Search over biaxial strain in the (010) plane for a target density in Ni2PdPtSi4 (Pm)

The question was at which biaxial strain in the (010) plane the density of Ni2PdPtSi4 (Pm) reaches 8.10 g/cm³, within 0.01 g/cm³. We answered it with MACE-MPA-0 calculations in MACE. Only the settings 0, +0.8, +1.6 and +2.4 % were available for the runs.

At 0 %, the first calculation gave 8.13 g/cm³. Because stretching a crystal usually lowers its density and the last result was too high, the next setting followed directly: +1.6 %. Its run gave 8.07 g/cm³. The last two runs, joined by a straight line, pointed to about +0.80 %. The next run was at +0.8 %, the nearest available setting, and gave 8.10 g/cm³. That result met the target of 8.10 g/cm³, and no further runs were made.